The question here is which share of O replaced by N sets the lattice parameter c of ZnO (wurtzite) to 5.2427 Å, within 0.0010 Å, and we answer it with PBEsol calculations in the unnamed code. Calculations are possible at 0, 4.17, 6.25 and 12.5 % and at no intermediate or further settings.

Our first run uses 4.17 % and returns 5.2185 Å. To find the direction from a value that is too low, we add a run at 6.25 %, which yields 5.2300 Å. The result approaches the target but does not reach it. A run further on, at 12.5 %, gives 5.2428 Å. The result meets the target within the tolerance, and the search stops after three runs.